The task is to find, among 14 crystals that contain tin, a crystal whose formation energy is -2.208 eV/atom within 0.090 eV/atom. Each candidate is calculated in turn with PBE, using Quantum ESPRESSO.

From earlier calculations, the candidates have the following volumes per atom:

| candidate | structure | volume per atom (Å³) |
|---|---|---|
| ZnSn2O5 | Cmcm | 13.62 |
| ScCuSn2O6 | R3 | 12.49 |
| BaLaSn2O6 | R32 | 15.11 |
| MgSnO2 | P4/nmm | 14.30 |
| Zn2SnPCl3 | P4/mmm | 22.64 |
| V3Cu3Sn2 | P-6m2 | 15.32 |
| NbV5Sn2 | P-4m2 | 15.91 |
| GeSn3C2 | P3m1 | 20.50 |
| ZrHfGeSnO6 | R3m | 14.78 |
| Sn3Te2 | P2_1/m | 33.34 |
| AgPdSn8 | C222 | 25.60 |
| TiGe2SnO6 | R3m | 13.34 |
| ZrSn3O8 | P3m1 | 29.99 |
| TiSnO4 | P2_1/c | 10.63 |

Among crystals that contain tin, a larger volume per atom mostly goes with a higher formation energy, as earlier results show. The search uses this to pick candidates. The first candidate is ZrSn3O8, with a formation energy of -1.718 eV/atom. The value exceeds the target. A crystal with a smaller volume per atom is next, AgPdSn8 with 25.60 Å³, and it gives -0.095 eV/atom. The step to AgPdSn8 went the wrong way, contrary to the rule of thumb. The volume per atom is only part of the picture. As the result was too high, TiSnO4 followed, with a smaller volume per atom of 10.63 Å³. It gave -2.155 eV/atom. Its value matches the target of -2.208 eV/atom within the tolerance, so this is the crystal we were looking for.